I ask at which biaxial strain in the (001) plane the density of Ba2TiSnO6 (P4/mmm) reaches 6.493 g/cm³, within 0.008 g/cm³, and answer it with PBE calculations in VASP. The available settings are limited to -1, -0.5, 0, +0.5 and +1 %. No other settings can be run.

I start at 0 % and obtain 6.414 g/cm³. I next try -0.5 %, because the current value is too low and stretching a crystal usually lowers its density. The run gives 6.456 g/cm³. Drawing a straight line through the two latest results, I expect the target at roughly -0.94 %. The nearest setting I can use is -1 %. It gives 6.498 g/cm³. With this value inside the tolerance, the search is complete after three runs.